Calculations with GFN1-xTB in tblite were used to find the pressure that brings the volume per atom of Si7SnC8 (Cm) to 11.18 Å³ within 0.02 Å³. Within this data set, the setting takes the values 0, 3, 6 and 9 GPa only.

Starting at 0 GPa, the calculation gives 11.50 Å³. Because pressure lowers the volume per atom and the present value is too high, setting 3 GPa was taken next. It gave 11.33 Å³. From a straight line through the previous two runs, the target is expected at about 5.6 GPa. The next run was therefore made at 6 GPa and gives 11.18 Å³. This is within the tolerance, and the search ends after three runs.

The runs are collected below in the order in which they were made.

```
pressure (GPa)  volume per atom (Å³)
0                              11.50
3                              11.33
6                              11.18
```